The task is to find the share of Pt replaced by V at which PtS2 (CdI2 type) has a lattice parameter c of 5.107 Å, within 0.002 Å. Each trial is an rVV10 calculation in the unnamed plane-wave code. Runs are available at 0, 11.11, 16.67 and 25 % only, so the answer must be sought among these settings.

The opening run is made at 0 %, and it returns 5.034 Å.

With the first run made at a limit of the range and its value too low, settings on only one side are left for consideration. 11.11 % is selected next. The result is 5.107 Å. This is within the tolerance, so the search stops here.